**Finding a specified minimum direct gap among crystals that contain aluminium**

Which of 13 crystals that contain aluminium has a minimum direct gap of 1.2 eV, within 0.1 eV? We answer this by calculating one candidate at a time with r2SCAN in the unnamed code.

Earlier calculations already give the volume per atom for every candidate. These values are collected in the following table.

| candidate | structure | volume per atom (Å³) |
|---|---|---|
| Cs2AlCuCl6 | Fm-3m | 24.82 |
| CaAlAsO | P6_3mc | 18.54 |
| La2ScAlO6 | P4/mmm | 12.08 |
| Al2B4AsP5 | Pmm2 | 14.69 |
| ScAlN2 | P-6m2 | 11.70 |
| Al5Sb4As | I-4 | 28.02 |
| Li2Al2SeS3 | C2 | 20.60 |
| AlGa4Sb5 | R3m | 28.96 |
| AlGaIn2P4 | Cm | 22.91 |
| Al2GaB2N5 | R3m | 8.84 |
| Al2In2SbAs3 | Pm | 27.12 |
| Sc4AlGaN6 | C2 | 10.57 |
| ScAl3Ga2N6 | P3m1 | 11.37 |

For crystals that contain aluminium, earlier results indicate that the minimum direct gap is mostly smaller when the volume per atom is larger. The next candidate is chosen with this in mind.

We begin with Li2Al2SeS3. Result: 3.8 eV. We are above the target and go to a larger volume per atom: the calculation for AlGa4Sb5, with a volume per atom of 28.96 Å³, yields 0.5 eV. A straight line through the two latest points gives a volume per atom of about 27.19 Å³. The nearest candidate left is Al2In2SbAs3 (27.12 Å³), which gives 0.8 eV. A straight line through the last two results puts the target at a volume per atom of about 24.67 Å³. Of the remaining candidates, Cs2AlCuCl6 (24.82 Å³) comes nearest. It gives 1.2 eV. That meets the target of 1.2 eV, so the search stops with this crystal.